### Search among crystals of space group P3m1 that contain sulfur for a given effective hole mass

Question: which of the 10 crystals of space group P3m1 that contain sulfur has an effective hole mass of 0.39 mₑ, within 0.01 mₑ? The effective hole mass is calculated with PBEsol in SIESTA, one candidate at a time. Earlier calculations give the following values of minimum direct gap for the candidates.

| candidate | minimum direct gap (eV) |
|---|---|
| Zn3Cd3Se2S4 | 1.3 |
| MgCdSeS | 1.7 |
| Zn3CdS4 | 1.6 |
| MgZnCdS3 | 1.8 |
| CdPbTeS | 1.2 |
| CdSnTeS | 1.0 |
| Zn3HgSe2S2 | 0.9 |
| MgCd5SeS5 | 1.1 |
| Ga2CS | 1.3 |
| ZnS | 2.4 |

For crystals of space group P3m1 that contain sulfur, earlier results indicate that minimum direct gap and effective hole mass mostly rise together: a larger minimum direct gap usually means a larger effective hole mass. The next candidate is picked on this basis.

1. Run 1, CdSnTeS: 0.35 mₑ.
2. Below the target, so the choice moves to a larger minimum direct gap. CdPbTeS (1.2 eV) gives 0.40 mₑ.

The result matches the target 0.39 mₑ, so this is the crystal looked for. The search stops after two runs.